The task is to find the share of Se replaced by S at which SnSe2 (single layer) has a band gap of 0.854 eV, within 0.020 eV. For this, calculations are made with RPBE+D3 in GPAW 26.7.0. The structures were not relaxed in these calculations. They had already been relaxed with PBE. The choice of settings is limited, since a run can be set up only at 0, 37.5, 62.5, 75 and 100 %.

A value of 1.318 eV is found in the first run, which is made at 75 %. Here the result lies too high. To find out which way to go, a second run is needed, and it is made at 62.5 %. A value of 1.089 eV is obtained.

Since the last step was in the right direction but too short, the next run is made at 37.5 %, further along. It gives 0.909 eV. The target has not yet been reached, although the last step went the right way. A run further on, at 0 %, gives 0.866 eV. The required accuracy has been reached, and the search is finished with four runs.

The runs are collected in the following table in the order in which they were carried out.

```
share replaced (%)  band gap (eV)
75                          1.318
62.5                        1.089
37.5                        0.909
0                           0.866
```